## Finding a target density among crystals that contain nitrogen

Which of 12 crystals that contain nitrogen has a density of 8.6 g/cm³, within 0.3 g/cm³? I calculated the density with PET-OMat-S in UPET, one candidate at a time.

I already had the mean atomic mass for each candidate, as given below.

| candidate | mean atomic mass (u) |
|---|---|
| AlGaPN (Pmm2) | 35.42 |
| Ge3N4 (I-43d) | 39.13 |
| Hf4CN (Cmmm) | 123.33 |
| ScHfN2 (P4/mmm) | 62.87 |
| Na2Li2ScNbN4 (Pm) | 25.38 |
| ZrHf3Nb2N6 (P3m1) | 74.71 |
| Cd2Co3Ni3N2 (P4mm) | 60.57 |
| Pt2NCl (P4_2) | 109.90 |
| HfMoN2 (Imm2) | 75.61 |
| ScAl2GaN4 (Cm) | 28.08 |
| Al3Ga2As3N2 (Cm) | 47.32 |
| ZnGeN2 (P2_1/c) | 41.51 |

Among crystals that contain nitrogen, earlier results show that those with a higher mean atomic mass mostly have a higher density. I used this to guide the choice.

I started with AlGaPN, which gives 3.8 g/cm³. Too low, so I looked for a higher mean atomic mass and took HfMoN2 (75.61 u). The result is 11.3 g/cm³. A straight line through the last two results puts the target at a mean atomic mass of about 61.14 u. Of the remaining candidates, Cd2Co3Ni3N2 comes closest (60.57 u), and it gives 8.8 g/cm³. This crystal is the one I was looking for.